Which of 11 crystals that contain zinc has a maximum zone-centre phonon frequency without LO shift of 647 cm⁻¹, within 20 cm⁻¹? The maximum zone-centre phonon frequency without LO shift is calculated for one candidate at a time with MACE-MPA-0 in MACE.

Before choosing, we collect what is already known. Earlier calculations provide the mean nearest-neighbour distance for each candidate:

```
candidate   structure  mean nearest-neighbour distance (Å)
Nd2TiZnO6      P4/mmm                               2.0838
ZnSn2PbO6          R3                               2.1258
Zn4CdCoAu2       R-3m                               2.6034
ZnHg4S5           R3m                               2.5220
ZnAlGaSe4         I-4                               2.4437
ZnHgO2           P3m1                               2.0630
Ca3ZnO4          Cmmm                               2.3221
ZnCd2Ag4Pd       R-3m                               2.8052
Ca2MgZn2O5        R3m                               2.0507
Zn4CdS5           R3m                               2.3727
Mn2ZnFeC       P4/mmm                               2.0741
```

Among crystals that contain zinc, a larger mean nearest-neighbour distance mostly goes with a lower maximum zone-centre phonon frequency without LO shift, as earlier results show. We use this to choose among the candidates.

1. Starting with Mn2ZnFeC, we obtain 683 cm⁻¹.
2. This is too high, so the next candidate should have a larger mean nearest-neighbour distance. We take ZnSn2PbO6, whose mean nearest-neighbour distance is 2.1258 Å. It gives 657 cm⁻¹.

This result is within the tolerance, so this is the crystal being sought.